Among 13 crystals that contain germanium, is there one whose minimum direct gap comes to 6.27 eV, within 0.20 eV? The minimum direct gap of each candidate is worked out in turn, using GLLB-SC in GPAW. Before any of these values were calculated, the structures were relaxed using PBEsol. For every candidate, the mean atomic mass is known in advance:

\begin{tabular}{lr}
\hline
candidate & mean atomic mass (u) \\
\hline
Ge4Te3S (Pm) & 88.2 \\
Zr2SiGe3N8 (Cm) & 38.6 \\
Si7Ge8Sn (P-4m2) & 56.0 \\
Si3Ge3N8 (Cc) & 29.6 \\
CaTi2GeO6 (Fm-3m) & 30.4 \\
Si3GeO8 (P-4) & 23.7 \\
GeC (wurtzite) & 42.3 \\
ZrHf2Si2GeN8 (C2) & 49.2 \\
Cs2Ge2I3Br3 (Cm) & 103.1 \\
SiGeN2O (Cc) & 28.9 \\
Al2SiGeO7 (Cm) & 24.2 \\
Zr3Ge3N8 (R3) & 43.1 \\
GeC (P6\_3mc) & 42.3 \\
\hline
\end{tabular}

Looking at earlier results for crystals that contain germanium, a higher mean atomic mass generally comes with a smaller minimum direct gap. This trend, limited to crystals that contain germanium, shapes the search. The first candidate is Si3GeO8, with a minimum direct gap of 8.90 eV. To bring the value down, the next choice has a higher mean atomic mass: ZrHf2Si2GeN8, at 49.2 u, giving 3.57 eV. A straight line through the last two points suggests a mean atomic mass near 36.3 u. Of those left, Zr2SiGe3N8 (38.6 u) comes closest, and yields 2.17 eV. Contrary to the rule of thumb, Zr2SiGe3N8 takes us further from the target, a reminder that the mean atomic mass is not the whole story. We carry on. To bring the value up, the next choice has a lower mean atomic mass: Al2SiGeO7, at 24.2 u, giving 6.62 eV. Joining the last two results with a straight line gives a mean atomic mass of about 25.3 u for the target, and among the remaining crystals SiGeN2O (28.9 u) lies nearest. Its result is 6.25 eV. This crystal is the one the search set out to find.